This section looks for the strain along [0001] under uniaxial stress at which the volume per atom of AlGa2InO6 (R3) comes to 10.46 Å³ (to within 0.01 Å³). The calculations use SevenNet-0 in SevenNet 0.13.0. A run may be requested at 0, +0.5, +1 and +1.5 %, but not at any other setting.

The first run, at 0 %, gives 10.40 Å³. The current value is too low. It is known that stretching a crystal usually gives it more volume, so the appropriate next step is +0.5 %, for which the value is 10.43 Å³.

Drawing a straight line through the last two results, we expect the target at about +1.00 %. The nearest setting we can use is +1 %. It gives 10.46 Å³. That is close enough to the target to count, and the search ends here.